Calculations with PBEsol in GPAW are used to find the pressure at which the density of HfTi3Si4 (Pmmm) equals 6.35 g/cm³ to within 0.01 g/cm³. Only the settings 0, 2.5, 5 and 7.5 GPa were available for the runs.

At 0 GPa, the first run yields 6.05 g/cm³. It is known that pressure raises the density. With the present value too low, the next run therefore uses 2.5 GPa, which yields 6.16 g/cm³. Drawing a straight line through the last two results puts the target at about 6.8 GPa, so the next run is at 7.5 GPa, the nearest setting available. It gives 6.35 g/cm³. The tolerance is satisfied at this point, which concludes the search.